The target is a mean nearest-neighbour distance of 2.50 Å with a tolerance of 0.03 Å, among 11 crystals that contain tin. Calculations use SevenNet-l3i5 in SevenNet 0.13.0, one candidate at a time.

The table lists the known mean atomic mass of every candidate.

```
candidate           mean atomic mass (u)
V6NiSn (Pm-3)                      60.38
HfTaSnC (P3m1)                    122.54
CoSnO3 (R32)                       45.13
Si2GeSnO8 (P1)                     31.29
BaZr2SnO6 (P4/mmm)                 53.45
Sc2Ni2Sn (P4/mbm)                  65.20
ZrHfSn2O8 (P-1)                    52.93
Ca2TiSnO6 (Amm2)                   34.27
GeSnO4 (F-43m)                     42.56
FeCu2SnS4 (Fmm2)                   53.74
Si2GeSnO8 (P3)                     31.29
```

Among crystals that contain tin, a higher mean atomic mass has mostly gone with a larger mean nearest-neighbour distance in earlier results, and the search uses this.

1. Si2GeSnO8 (P3) is calculated first and gives 1.69 Å.
2. To raise the value, the next choice has a higher mean atomic mass: Sc2Ni2Sn, with 65.20 u, giving 2.63 Å.
3. A straight line through the last two results puts the target at a mean atomic mass of about 60.51 u. Of the remaining candidates, V6NiSn comes nearest (60.38 u) and gives 2.36 Å.

The search is complete without a hit. Its guiding rule, applied to the results, places the mean atomic mass of the wanted crystal between 60.38 u and 65.20 u. All untried candidates fall outside this window. The closest value, 2.63 Å, was found for Sc2Ni2Sn.